## The band gap of crystals that contain magnesium: a targeted search

This page records a search among 11 crystals that contain magnesium for a band gap of 5.34 eV (tolerance 0.20 eV). Each candidate was calculated individually with HSE06 as implemented in the unnamed plane-wave code. Structural relaxation was carried out beforehand with PBEsol, and the resulting structures were used without further change. The table below lists the mean atomic mass of each candidate, which is already known.

```
candidate          structure  mean atomic mass (u)
Mg6ZnO7                 R-3m                    23
Mg2Zn3CdO6                R3                    38
MgGeN2                  P3m1                    31
MgGeBiN                 P3m1                    80
MgSnO3                   R-3                    38
MgTiO3                   R3c                    24
Mg2SiSnN4                I-4                    31
RbMgF3      cubic perovskite                    33
Mg8TeSe4S3              R-3m                    46
LiMgBi                P4/nmm                    80
Mg2MnS3                I-4m2                    33
```

The selection is guided by earlier results for crystals that contain magnesium: in these, a higher mean atomic mass mostly goes with a smaller band gap.

For MgGeN2, the first candidate, the calculated band gap is 1.45 eV. The value lies below the target. Mg6ZnO7, whose mean atomic mass is lower at 23 u, is therefore calculated next and gives 5.37 eV. This is the crystal that was looked for, and the search concludes after two runs.